Choosing from crystals that contain cobalt by mean nearest-neighbour distance

Which of 12 crystals that contain cobalt has a mean nearest-neighbour distance of 2.583 Å, within 0.020 Å? I calculated the mean nearest-neighbour distance for one candidate at a time, using MACE-MPA-0 in MACE 0.3.16.

For every candidate, the mean atomic mass is known in advance:

| candidate | structure | mean atomic mass (u) |
|---|---|---|
| CoNiW2 | P4/mmm | 121.33 |
| FeCoB2 | Imma | 34.10 |
| Al3CoAu | P3m1 | 67.37 |
| Ti6Al7Co3 | Pmm2 | 40.80 |
| CoAs | Pnma | 66.93 |
| Co4SiGe3 | Cm | 60.21 |
| La2CoSnO6 | Fm-3m | 55.15 |
| CoNi2PdSi8 | Cm | 42.28 |
| CoRu3 | Imm2 | 90.54 |
| Co8SiGe3 | Pmm2 | 59.79 |
| AlCoW | P3_112 | 89.92 |
| Co2CuRu | P-6m2 | 70.62 |

For crystals that contain cobalt, earlier results show a larger mean nearest-neighbour distance mostly in those with a higher mean atomic mass. The search follows this.

Co4SiGe3 comes first. The calculation gives 2.367 Å.

That is too low, so the next candidate has a higher mean atomic mass: AlCoW, at 89.92 u. It gives 2.587 Å.

This is the crystal I was looking for, so the search ends here.